Finding the pressure that gives K2Br3 (R-3c) a chosen lattice parameter a

For K2Br3 (R-3c), the question is at which pressure the lattice parameter a reaches 8.34 Å, within 0.03 Å. Calculations with PBEsol in the unnamed plane-wave code answer it one run at a time. It helps to keep in mind that the calculations cover just 0, 2, 4, 6 and 8 GPa, and nothing beyond these settings.

A first calculation at 2 GPa yields 8.48 Å. The value so far is too high. Since pressure usually shortens the lattice parameters, the next setting to try is 4 GPa, on the side this points to. It gives 8.33 Å. The target of 8.34 Å has now been reached closely enough, and the search finishes after two runs. Between the calculated points, the exact value of 8.34 Å would fall at roughly 3.87 GPa.